Goal: a formation energy of -0.4187 eV/atom, within 0.0200 eV/atom, among 8 crystals of space group P1 that contain sulfur. The formation energy comes from PBEsol calculations in VASP 6.6.1, one candidate at a time.

The mean atomic mass of each candidate is already known and is listed below.

```
candidate       mean atomic mass (u)
HfSnSe3S                       94.36
MgAg2SiS4                      49.55
Ga4Te3Se2S                     85.17
HfSnSe2S2                      86.54
Si2SnS5O                       39.02
Cs4H4Se3SO16                   37.88
Pt8SeS7                       116.50
Al3Ga5Te2Se2S4                 60.68
```

The choice is guided by earlier results for crystals of space group P1 that contain sulfur. In these, crystals with a higher mean atomic mass mostly also have a higher formation energy.

Cs4H4Se3SO16 is calculated first and gives -1.3234 eV/atom. The value falls short, so I move to Pt8SeS7, where the mean atomic mass is higher (116.50 u). It gives -0.4170 eV/atom. So this is the crystal that fits the target of -0.4187 eV/atom. The search ends after two runs.